The question is: what strain along [0001] under uniaxial stress brings the minimum direct gap of GaAl3N4 (P3m1) to 4.70 eV, to within 0.02 eV? The calculations use HSE06@PBE in GPAW 26.7.0. Before these calculations, the structures had been relaxed with PBEsol, which is a different method. Runs can be done at -1.6, -0.8, 0, +0.8 and +1.6 %, and at no other setting.

At +1.6 %, the first run gives 4.53 eV. The result of the first run, made at the edge of the range of settings, was below the target. This leaves settings on one side only. Of these, 0 % is run next, with the result 4.71 eV. No further runs are needed, because this value is within the tolerance. In total, the search took two runs. If we interpolate between the runs, the setting for exactly 4.70 eV is about +0.089 %.